Which of 14 crystals that contain oxygen has a volume per atom of 10.140 Å³, within 0.200 Å³? Candidates are calculated one at a time with PBEsol in the unnamed code.

The mean atomic mass of each candidate is already known and is listed below.

| candidate | mean atomic mass (u) |
|---|---|
| Al2O3 (corundum) | 20.39 |
| Ti3O4 (Cmmm) | 29.66 |
| GeSn3O8 (Immm) | 46.40 |
| SnO2 (P4_2/mnm) | 50.24 |
| AlBO3 (R-3c) | 17.16 |
| CoO (wurtzite) | 37.47 |
| AlO2 (Pnma) | 19.66 |
| La2CuO4 (Cmce) | 57.91 |
| LaMnO3 (C2/c) | 48.37 |
| SnTeO3 (R3c) | 58.86 |
| LaAlO3 (R-3c) | 42.78 |
| WO2 (rutile) | 71.95 |
| Ti2O3 (R-3c) | 28.75 |
| GaO (R-3m) | 42.86 |

For crystals that contain oxygen, earlier results indicate that the volume per atom is mostly larger when the mean atomic mass is higher. This rule guided the next choice. For the first candidate, SnO2, the result is 12.174 Å³. The value is above the target, and Ti3O4, with a lower mean atomic mass of 29.66 u, is tried next. It gives 9.959 Å³. Since the result agrees with 10.140 Å³, this crystal is the one that was looked for.